We search for the biaxial strain in the (0001) plane at which the mean nearest-neighbour distance of Cd2TeSe (R3m) equals 2.6729 Å within 0.0030 Å, using r2SCAN+D4 in VASP. Runs can only be done at -3, -1.5, 0, +1.5 and +3 %. Nothing in between is available.

The first run, at 0 %, gives 2.6955 Å. The value so far is too high. Since stretching a crystal usually moves its atoms apart, the next run moves to -3 %, which gives 2.6712 Å. This meets the tolerance, which ends the search after two runs.